To find which of 13 crystals that contain lanthanum reaches a formation energy of -1.238 eV/atom, to within 0.100 eV/atom, the candidates go through PBEsol calculations in VASP one at a time. Earlier calculations give the mean nearest-neighbour distance of each candidate, as listed below.

```
candidate    structure  mean nearest-neighbour distance (Å)
LaAuO2        P6_3/mmc                                2.097
LaNdAg2O4        I-4m2                                2.356
LaYP2           P4/mmm                                2.895
LaScAl2O6       P4/mmm                                1.982
La4Sn3           I-43d                                3.225
La2CuPdSi4        Amm2                                2.596
La4Mn3RuSi4       Pmm2                                2.603
LaSn2             Cmmm                                3.206
LaCeRu4          F-43m                                2.810
LaLu2YO6        Pmn2_1                                2.210
LaScTa2O8          I-4                                1.963
La2H2C           I-4m2                                2.389
La2CuAgSe4        Pma2                                2.603
```

Among crystals that contain lanthanum, a larger mean nearest-neighbour distance has mostly gone with a higher formation energy in earlier results, and the search uses this to pick candidates. The search starts with LaNdAg2O4, whose formation energy turns out to be -2.155 eV/atom. The result lies below the target. We move to a crystal with a larger mean nearest-neighbour distance, La2CuAgSe4 (2.603 Å), and get -1.305 eV/atom. That is close enough to the target to end the search, after two runs, with this crystal.